This search identifies, among 9 crystals that contain arsenic, a crystal whose band gap equals 1.2 eV within 0.1 eV, calculating one candidate at a time (GLLB-SC, GPAW). Before these calculations, each structure was relaxed with PBE.

The table gives the known mean atomic mass of every candidate.

```
candidate	structure	mean atomic mass (u)
Y3ZnTlAs2P2	Cmm2	83.1
SrZn2As2	P-3m1	73.6
Al4AsP3	Amm2	34.5
Al3Ga3AsP5	P1	43.3
ScGa2BAs4	Pm	61.9
Zn2As3I	C2/c	80.4
B6As	R-3m	20.0
AuSn2AsO6	Pmm2	60.5
AlGa2BAs4	Pm	59.6
```

Among crystals that contain arsenic, a higher mean atomic mass has mostly gone with a smaller band gap in earlier results, and this guides the search.

We start with ScGa2BAs4, whose band gap comes out as 0.6 eV.

This is too low, so a crystal with a lower mean atomic mass follows: Al3Ga3AsP5 (43.3 u), giving 2.5 eV.

Linear estimation suggests a mean atomic mass of about 56.0 u. Among those left, AlGa2BAs4 (59.6 u) is closest, with a result of 0.9 eV.

No untried candidate has a mean atomic mass between 43.3 u and 59.6 u, the interval implied by the results so far and by the rule guiding the search. The search therefore ends without a match. The closest result is 0.9 eV, for AlGa2BAs4.